Looking for the pressure that gives BaSrZr2O6 (Fm-3m) the wanted density

This search looks for the pressure that brings the density of BaSrZr2O6 (Fm-3m) to 6.072 g/cm³ (tolerance 0.020 g/cm³). Calculations use PBEsol in Quantum ESPRESSO. The available settings are limited to 0, 4, 8 and 16 GPa, and the answer must be sought among these.

At 16 GPa the first run comes out at 6.305 g/cm³. The value so far is too high. Since pressure raises the density, the next run uses 4 GPa, which gives 5.947 g/cm³. Drawing a straight line through the last two points puts the target near 8.2 GPa. So next is 8 GPa: 6.074 g/cm³. That is within the tolerance, so the search stops here after three runs.